We look for a crystal among 10 crystals of two elements whose effective hole mass is 0.29 mₑ, to within 0.06 mₑ. Each candidate is calculated in turn with PBE, using Quantum ESPRESSO. Previous calculations have established the band gap of each candidate. These values are collected here.

| candidate | structure | band gap (eV) |
|---|---|---|
| ZrO2 | Pca2_1 | 3.859 |
| Na2S | P6_3/mmc | 1.687 |
| MgSe | rock salt | 1.759 |
| ZrSe2 | P4_2/nmc | 0.462 |
| Si5Sn | I-4m2 | 0.298 |
| SnSe2 | I-42d | 1.261 |
| PbCl2 | fluorite | 3.420 |
| InP | wurtzite | 0.498 |
| AgCl | rock salt | 0.919 |
| MgCl2 | rutile | 4.490 |

For crystals of two elements, previous results indicate that the effective hole mass is mostly larger where the band gap is larger. This trend is used to choose candidates.

We start with SnSe2, which gives 0.51 mₑ. The result lies above the target. We therefore move to a smaller band gap and calculate AgCl (0.919 eV), which yields 0.74 mₑ. Contrary to the rule of thumb, AgCl lies further from the target than before. So the band gap does not decide alone, and we go on. Since the value is too high, the next candidate is ZrSe2, with a smaller band gap of 0.462 eV. Its result is 0.27 mₑ. The search is complete after three runs, with this crystal as the result.